The question is at which strain along [100] under uniaxial stress the uniaxial stress of Sc5AlN6 (C2/m) reaches 3.7 GPa, within 0.4 GPa. I answered it with PBE calculations in Quantum ESPRESSO. Only -1, -0.5, +0.5 and +1 % are available as settings for the runs.

The first run is at +0.5 % and gives 2.0 GPa. So far the value is too low. The next setting follows from the fact that more stretching needs more tensile stress, which points to +1 %. Its result is 3.9 GPa. That result is within the tolerance of the target, which ends the search. The runs, interpolated, place exactly 3.7 GPa at around +0.947 %.